Protocol: selecting one of the crystals of two elements by its effective hole mass

I want to find, among 9 crystals of two elements, one with an effective hole mass of 0.340 mₑ, within 0.050 mₑ. I compute the candidates one after another with PBEsol in SIESTA. The table below lists the minimum direct gap of each candidate, taken from earlier calculations.

\begin{tabular}{lrr}
\hline
candidate & structure & minimum direct gap (eV) \\
\hline
SiO2 & rutile & 5.2 \\
TlBr & CsCl type & 1.6 \\
Li3Sb & Fm-3m & 2.3 \\
RbBr & rock salt & 4.3 \\
Si9Ge & R3m & 1.4 \\
Lu2O3 & R-3c & 3.9 \\
Si4Ge & R3m & 1.2 \\
Nb2O5 & Pbam & 2.4 \\
BP & wurtzite & 2.7 \\
\hline
\end{tabular}

I guide the choice by a trend seen in earlier results for crystals of two elements: those with a larger minimum direct gap mostly have a larger effective hole mass.

Run 1: Nb2O5, with an effective hole mass of 3.972 mₑ. The value is above the target. I move to Si4Ge, whose minimum direct gap is smaller (1.2 eV), and obtain 0.183 mₑ. Linear estimate from the last two results: the target at a minimum direct gap near 1.2 eV. The closest remaining candidate is Si9Ge, with 1.4 eV, and it yields 0.197 mₑ. The value is below the target. I move to TlBr, whose minimum direct gap is larger (1.6 eV), and obtain 0.319 mₑ. The target of 0.340 mₑ is met by TlBr, with 0.319 mₑ. This concludes the search after four runs.